### Crystals that contain oxygen: selection by minimum direct gap

Calculations with BLYP in VASP 6.6.1, made for one candidate at a time, are used to identify which of 12 crystals that contain oxygen has a minimum direct gap of 3.8 eV, within 0.1 eV. Structural relaxation preceded the calculations and was carried out with PBEsol. Known values of the mean atomic mass for all candidates appear in the table below.

```
candidate                 mean atomic mass (u)
AlIn3O6 (R3)                             46.74
BaTeO3 (P2_1/m)                          62.59
Si3SnO8 (P3m1)                           27.58
LaAgSeO (I4_1md)                         85.44
BaSrTi2O6 (Fm-3m)                        41.67
KNbO3 (cubic perovskite)                 36.00
Y3AlO6 (R3)                              38.97
BaSrZr2O6 (R3m)                          50.34
Si3CO8 (P3m1)                            18.69
Ba8As4H2O (I4/mmm)                       94.42
ZrHfO4 (P2_1/c)                          55.62
ScZn2Al3O8 (R-3m)                        27.48
```

For crystals that contain oxygen, earlier results indicate that the minimum direct gap is mostly smaller where the mean atomic mass is higher. This trend guides the choice.

For the first candidate, KNbO3, the minimum direct gap comes out as 2.1 eV.

Too low a result leads to ScZn2Al3O8, a candidate with a lower mean atomic mass (27.48 u). The calculation gives 3.9 eV.

The result matches the target of 3.8 eV within the tolerance, so this is the crystal that was looked for.